Finding the biaxial strain in the (0001) plane that gives Zn4CdSeS4 (R3m) a chosen volume per atom

This section looks for the biaxial strain in the (0001) plane at which Zn4CdSeS4 (R3m) has a volume per atom of 20.895 Å³. A deviation of 0.030 Å³ is allowed. The calculations use PBEsol in VASP 6.6.1. The calculations can only be done at -0.75, 0, +0.75 and +1.5 %.

At +1.5 %, the first run gives 21.327 Å³.

So far the result is too high. Since stretching a crystal usually gives it more volume, the next setting should be 0 %. The run with 0 % gives 20.911 Å³. The target of 20.895 Å³ is met within the tolerance. The search took two runs.